## Finding the right strain along [1-100] under uniaxial stress for a target volume per atom of SiC (P3m1)

At what strain along [1-100] under uniaxial stress is the volume per atom of SiC (P3m1) equal to 10.44 Å³, within 0.01 Å³? We settle this with PET-MAD-S 1.6 calculations in UPET. Calculations can be done at 0, +1.2, +2.4 and +3.6 % and at no other settings.

At 0 %, the first result is 10.35 Å³. We are too low at the moment. Recall that stretching a crystal usually gives it more volume. Following that, we try +1.2 % next, which gives 10.44 Å³. This lands close enough to 10.44 Å³, and we stop.